Which of 10 crystals that contain arsenic has an estimated Vickers hardness of 3.91 GPa, within 0.20 GPa? The estimated Vickers hardness is calculated with MACE-MPA-0 in MACE for one candidate at a time. Previously calculated volumes per atom of the candidates are as follows.

<table>
<tr><th>candidate</th><th>volume per atom (Å³)</th></tr>
<tr><td>Al2In6SbAs7 (Amm2)</td><td>28.7</td></tr>
<tr><td>B8Sb4AsP3 (I-4m2)</td><td>15.2</td></tr>
<tr><td>Al3Ga2AsN4 (Imm2)</td><td>13.1</td></tr>
<tr><td>Al3As2P (Cmc2_1)</td><td>22.6</td></tr>
<tr><td>Al4AsP3 (I-42m)</td><td>21.3</td></tr>
<tr><td>Al4GaAsP4 (Cm)</td><td>21.2</td></tr>
<tr><td>In2BAsP2 (Imm2)</td><td>22.0</td></tr>
<tr><td>AlGa5SbAs5 (P3m1)</td><td>24.6</td></tr>
<tr><td>Ga3InAs4 (Cm)</td><td>25.3</td></tr>
<tr><td>In4BAsP4 (Imm2)</td><td>23.8</td></tr>
</table>

Guide for the choice: in earlier results on crystals that contain arsenic, those with a larger volume per atom mostly had a lower estimated Vickers hardness.

Al3As2P is calculated first: 5.41 GPa. Above target. AlGa5SbAs5, whose volume per atom is larger at 24.6 Å³, gives 4.49 GPa. By a linear estimate from the last two results, the target lies at about 25.9 Å³ in volume per atom. Next is Ga3InAs4 (25.3 Å³): 4.04 GPa. Ga3InAs4 meets the target of 3.91 GPa with 4.04 GPa, after three runs.